**Finding the pressure at which ScAl2InN4 (P3m1) reaches a target mean nearest-neighbour distance**

Target: a mean nearest-neighbour distance of 1.980 Å (tolerance 0.001 Å) for ScAl2InN4 (P3m1), to be reached by adjusting the pressure. Method PBE, code SIESTA 5.4.2. The available settings are 0, 1.5, 3 and 4.5 GPa, and runs at any other setting are not possible.

A first calculation at 0 GPa yields 1.986 Å. Value too high. The correction follows from the fact that pressure usually brings the atoms closer together, so 3 GPa is run next and gives 1.974 Å. From the last two runs, a linear estimate gives roughly 1.5 GPa. The closest setting that can be used is 1.5 GPa. It yields 1.980 Å. That meets the target of 1.980 Å. Search complete.

All runs described above are listed below in the order in which they were made.

```
pressure (GPa),mean nearest-neighbour distance (Å)
0,1.986
3,1.974
1.5,1.980
```